Runs with PET-MAD-S 1.6 in UPET are used to find the biaxial strain in its plane at which TiSnF8 (single layer) reaches a mean nearest-neighbour distance of 1.877 Å. A deviation of up to 0.001 Å is accepted. Calculations are available only at -2, -1, 0, +1 and +2 %.

The starting point is +2 %. There the value is 1.884 Å.

A result that is too high calls for a change of setting. The change is chosen because stretching a crystal usually moves its atoms apart. 0 % is taken next. It yields 1.871 Å.

A linear estimate from the last two runs puts the target near +0.9 %. The closest setting that can be used is +1 %. The run there gives 1.877 Å.

This is within the tolerance. The search ends here.

Below, each run appears as one row. The rows follow the order in which the runs were made.

```
strain (%)  mean nearest-neighbour distance (Å)
2                                         1.884
0                                         1.871
1                                         1.877
```